This section looks for a mean nearest-neighbour distance of 2.538 Å, to within 0.030 Å, among 10 crystals that contain silicon. The mean nearest-neighbour distance of each candidate is computed separately with PBE in VASP.

The mean atomic mass of each candidate is already known and is listed below.

```
candidate    structure  mean atomic mass (u)
Si4GeSnC2           Pm                 40.96
Mn2SiGe           P2_1                 52.65
ZrNiMoSi2        I-4m2                 60.41
VSi4SnC4          P3m1                 33.00
HfSiO4            Fmmm                 45.10
Pt2Ir2SiGe3         Pm                127.57
Pd2SiGe             Pm                 78.39
SiCO4             Cmmm                 17.35
SiC2N4           Pn-3m                 15.45
TaSiC2            P3m1                 58.26
```

The choice is guided by earlier results for crystals that contain silicon, in which a higher mean atomic mass mostly coincides with a larger mean nearest-neighbour distance. A first calculation for VSi4SnC4 gives 1.966 Å. Below the target, the search moves to a higher mean atomic mass and takes Pd2SiGe (78.39 u). This gives 2.527 Å. This crystal satisfies the tolerance and is the one looked for, and the search concludes after two runs.